The question here is the number of layers at which ZrSeS (P3m1) attains a band gap of 0.975 eV, within 0.010 eV, and it is answered by calculations with r2SCAN+D3(BJ) in VASP. Runs could be performed at 1, 2, 3 and 5 layers and at no other settings.

A first calculation at 3 layers gives 0.919 eV.

A second run at 2 layers is needed, because the value is too low and one run does not reveal which way to move. It gives 0.981 eV.

The result falls within the tolerance, which concluded the search.